# Choosing the biaxial strain in the (0001) plane that gives InN (wurtzite) a wanted density

We want the biaxial strain in the (0001) plane at which InN (wurtzite) has a density of 6.565 g/cm³, give or take 0.020 g/cm³. To find it we run PBE calculations with Quantum ESPRESSO 7.5. Now, runs can be done at 0, +1, +2 and +3 %, but not at any other setting.

First we try 0 %. That gives 6.690 g/cm³. The value so far is too high, and since stretching a crystal usually lowers its density, the next setting to try is +2 %, which gives 6.528 g/cm³. The target is somewhere between 0 % and +2 %. We pick +1 %, which lies between them, and that gives 6.608 g/cm³. So +1 % and +2 % sit next to each other in the list of settings, and the target, 6.565 g/cm³, falls between their results, yet neither is close enough. The best we can do is +2 %, which gives 6.528 g/cm³. Drawing a straight line between the two results, the target would be reached at about +1.5 %.